Which of the 12 crystals of space group P4/mmm that contain oxygen has a density of 6.157 g/cm³? A result within 0.100 g/cm³ is accepted, and the density is obtained for each candidate separately from r2SCAN calculations in VASP. The mean atomic mass of each candidate is already known and is listed below.

```
candidate   mean atomic mass (u)
Sr3Zr2HfO9                    51
ZrTiSn2O6                     47
KHf2AlO6                      52
La2ScAlO6                     45
HfGeO4                        53
CdHgO2                        86
MgZrAl2O6                     27
SrCaHf2O6                     58
Ca2TaSbO6                     48
SrNi3O4                       41
Sr3ZrHf2O9                    57
La2YAl3O9                     39
```

The selection is guided by earlier results for crystals of space group P4/mmm that contain oxygen, in which a higher mean atomic mass mostly accompanies a higher density.

The first candidate is HfGeO4, and its density is found to be 8.797 g/cm³. As the result is too high, MgZrAl2O6 is taken next, its mean atomic mass of 27 u being lower. The calculation gives 4.653 g/cm³. A straight-line estimate gives a mean atomic mass of approximately 36 u for the target. Of the candidates left, La2YAl3O9 lies nearest, at 39 u, and a value of 6.208 g/cm³ is found. The search is concluded here, as this crystal gives the required value.